Target: a mean nearest-neighbour distance of 2.5616 Å for ZrHfS4 (single layer), with a tolerance of 0.0004 Å. The setting to vary is the strain along the line at right angles to a shortest lattice vector under uniaxial stress, and the calculations use PBE in Quantum ESPRESSO. We can only run the calculations at 0, +1, +2 and +3 %.

First setting: 0 %. Result: 2.5575 Å. Our value is too low, and stretching a crystal usually moves its atoms apart. The search therefore moves to +1 %, where we get 2.5614 Å. This is within the tolerance, so the search ends here.